# A target shear modulus among crystals that contain tantalum

This section describes a search over 12 crystals that contain tantalum. The target is a shear modulus of 95.2 GPa, with a tolerance of 6.0 GPa, and each shear modulus is computed with PBEsol in the unnamed code, one candidate at a time. From earlier calculations, the formation energy of each candidate is already known. The values are listed below.

| candidate | structure | formation energy (eV/atom) |
|---|---|---|
| TaNb4CN4 | P3m1 | -1.13 |
| HfTa2CN2 | P3m1 | -1.16 |
| Zr3TaC4 | Pm-3m | -0.88 |
| TaWGe4 | P4/mmm | -0.16 |
| TaNbMo | P3m1 | -0.08 |
| TiTaV2Ge2 | P4mm | -0.54 |
| TiTaAl5Mo | P4/mmm | -0.26 |
| TaAlCoNi | P4mm | -0.44 |
| TiTaSi2 | P-6m2 | -0.46 |
| Ta8W | I4/mmm | -0.02 |
| Ba3Ti2TaO9 | Cmmm | -3.18 |
| TaGaCd2P4 | Pmm2 | -0.07 |

In crystals that contain tantalum, as earlier results show, the shear modulus mostly decreases as the formation energy becomes higher. This served as our guide in the search. We start with TiTaAl5Mo, which gives 62.4 GPa. To bring the value up, we take Zr3TaC4, which has a lower formation energy (-0.88 eV/atom). This gives 191.2 GPa. A linear estimate from the last two results gives a formation energy of about -0.42 eV/atom. The closest remaining candidate is TaAlCoNi, at -0.44 eV/atom. It gives 96.5 GPa. That matches the target of 95.2 GPa, and the search stops after three runs.